Which of 11 crystals of three elements has a minimum direct gap of 1.20 eV, within 0.09 eV? I calculated the minimum direct gap with PBE in Quantum ESPRESSO 7.5, one candidate at a time. I used crystal structures that had already been relaxed with PBEsol. Each candidate's mean atomic mass was available before the search:

| candidate | mean atomic mass (u) |
|---|---|
| Ga3AlN4 (Cm) | 36.5 |
| NbCu3Se4 (P-43m) | 74.9 |
| GaInO3 (R32) | 46.5 |
| NaSbO3 (R-3) | 38.5 |
| Pb2TeSe (R-3m) | 155.2 |
| MnCr2O4 (I4_1md) | 31.8 |
| Ga2BiN3 (Cm) | 65.1 |
| Zr3HfS8 (P-4m2) | 59.1 |
| LaScO3 (P2_1/m) | 46.4 |
| BiSbS3 (Pnma) | 85.4 |
| Al2InN3 (I4/mmm) | 35.1 |

To pick the next candidate, I leaned on a pattern seen in earlier results for crystals of three elements: where the mean atomic mass is higher, the minimum direct gap is mostly smaller.

First up is NbCu3Se4, with a minimum direct gap of 1.81 eV. Since the value is too high, I chose BiSbS3, with a mean atomic mass of 85.4 u, which is higher. The result is 1.22 eV. That meets the target of 1.20 eV, so this crystal is the one.